To identify which of 10 crystals that contain yttrium reaches an effective electron mass of 0.65 mₑ within 0.05 mₑ, the effective electron mass is calculated candidate by candidate with revPBE as implemented in SIESTA 5.4.2.

Earlier calculations provide the band gap for each candidate, as summarized below.

| candidate | band gap (eV) |
|---|---|
| YZnSiN3 (Cc) | 2.4 |
| YScN2 (P3m1) | 1.5 |
| YGaN2 (P3m1) | 0.8 |
| YHSe (P-6m2) | 1.7 |
| YAlN2 (P3m1) | 1.7 |
| YGaN2 (R-3m) | 1.5 |
| YScGaN3 (I4mm) | 0.5 |
| La2YAlO6 (Amm2) | 2.8 |
| LuYTa2O8 (P2) | 4.1 |
| LaYAl2O6 (R32) | 4.5 |

Among crystals that contain yttrium, a larger band gap has been found in earlier results to go mostly with a larger effective electron mass, and the selection was guided accordingly. A value of 0.27 mₑ is found for the first candidate, YHSe. The result lies below the target. Accordingly, YZnSiN3, whose band gap of 2.4 eV is larger, is calculated next and gives 0.68 mₑ. This crystal meets the target within the tolerance and is thus the one being looked for.